Calculations with PBE0 in VASP are used to identify which of 13 crystals of four elements has a minimum direct gap of 3.997 eV, within 0.200 eV. The candidates are treated one at a time. The crystal structures used here had previously been relaxed with PBE.

Prior to the search, the mean atomic mass of each candidate is known. These values are given below.

| candidate | structure | mean atomic mass (u) |
|---|---|---|
| Sr3Ti2PbO9 | P4/mmm | 47.3 |
| SrTi2PbO6 | I4mm | 48.7 |
| LiNbZnO4 | P4_322 | 32.7 |
| La2ScAlO6 | R-3 | 44.6 |
| Ca2TaAlO6 | P4/mmm | 38.4 |
| BeCd2Se2S | I-4m2 | 70.6 |
| In4Te2SeS | Pm | 103.2 |
| Si4GePbN8 | I-4 | 36.0 |
| Ba3ZnP2S | P4/mmm | 81.6 |
| LiCuHBr | R3m | 37.8 |
| YAlB2N4 | Pm | 24.2 |
| TiGe2SnO6 | P4/mmm | 40.8 |
| TiCdSi2O7 | C2 | 29.9 |

In earlier results for crystals of four elements, the mean atomic mass and the minimum direct gap mostly move in opposite directions: a higher mean atomic mass goes with a smaller minimum direct gap. This is used to select candidates.

The search begins with Sr3Ti2PbO9, which gives 3.251 eV.

Since the value is too low, a candidate with a lower mean atomic mass follows, namely Si4GePbN8 with 36.0 u. The calculation gives 3.993 eV.

Having reached the target after two runs, the search ends with this crystal.